## Selecting from crystals of three elements by maximum zone-centre phonon frequency without LO shift

Target maximum zone-centre phonon frequency without LO shift 579.69 cm⁻¹, tolerance 20.00 cm⁻¹, among 9 crystals of three elements. Calculations one candidate at a time, GFN1-xTB in tblite 0.8.0. Known in advance for all candidates: the mean atomic mass.

```
candidate  structure  mean atomic mass (u)
Ga3In2P5         R3m                  59.4
GaIn3P4          R3m                  67.3
AlGa5As6          Cm                  68.8
Si6Ge9Sn        P3m1                  58.8
Si2Ge7Sn         R3m                  68.3
In6AsP5         C222                  76.6
NaCdC12       P6/mmm                  20.0
Al8AsP7         Pmm2                  31.7
NbSi5C6         P3m1                  25.4
```

Among crystals of three elements, those with a higher mean atomic mass have mostly had a lower maximum zone-centre phonon frequency without LO shift in earlier results. The choice follows this trend.

For Al8AsP7, calculated first, the result is 419.09 cm⁻¹. Being below the target, this result points to a crystal with a lower mean atomic mass. NaCdC12, whose mean atomic mass is 20.0 u, gives 1427.30 cm⁻¹. From a linear estimate the target lies at a mean atomic mass of about 29.8 u. NbSi5C6, with 25.4 u, comes nearest of those left and gives 820.88 cm⁻¹. Search ended without a match after three runs. From the results so far and the search rule, the wanted crystal should have a mean atomic mass between 25.4 u and 31.7 u, but no untried candidate falls in that range. Closest result: Al8AsP7, at 419.09 cm⁻¹.